Target: a formation energy of −0.464 eV/atom ± 0.090 eV/atom, among 12 crystals that contain vanadium. Each formation energy is calculated individually with PBEsol in Quantum ESPRESSO. The candidates and their known mean atomic masses are listed here.

```json
[
  {"candidate": "Sr3VMnO8 (R3m)", "mean atomic mass (u)": 38},
  {"candidate": "VSn3O8 (P2)", "mean atomic mass (u)": 45},
  {"candidate": "VWO5 (I4mm)", "mean atomic mass (u)": 45},
  {"candidate": "V4Fe4N (Imm2)", "mean atomic mass (u)": 49},
  {"candidate": "VW2Si3Ge3 (I4mm)", "mean atomic mass (u)": 80},
  {"candidate": "ZrNb4VN6 (P3m1)", "mean atomic mass (u)": 50},
  {"candidate": "Li4VInO6 (Cm)", "mean atomic mass (u)": 24},
  {"candidate": "Li2TaVSe6 (R3)", "mean atomic mass (u)": 72},
  {"candidate": "V4Ag5 (I4/mmm)", "mean atomic mass (u)": 83},
  {"candidate": "VGe3 (Pm-3n)", "mean atomic mass (u)": 67},
  {"candidate": "VInAs (C2)", "mean atomic mass (u)": 80},
  {"candidate": "ZrVN (P4/nmm)", "mean atomic mass (u)": 52}
]
```

Earlier results for crystals that contain vanadium show that those with a higher mean atomic mass mostly have a higher formation energy. This guides the choice of the next candidate.

Starting with V4Ag5, we obtain a formation energy of 0.208 eV/atom. Since the value is too high, we choose VGe3, whose mean atomic mass is lower at 67 u. The result is 0.142 eV/atom. Above the target, so the search turns to a lower mean atomic mass. ZrVN, at 52 u, yields −1.354 eV/atom. The search was aimed at −0.464 eV/atom and is now closed without a result. Going by the results and the rule used to pick candidates, the mean atomic mass should lie between 52 u and 67 u. No untried candidate sits in that interval. The best approach came from VGe3, with 0.142 eV/atom.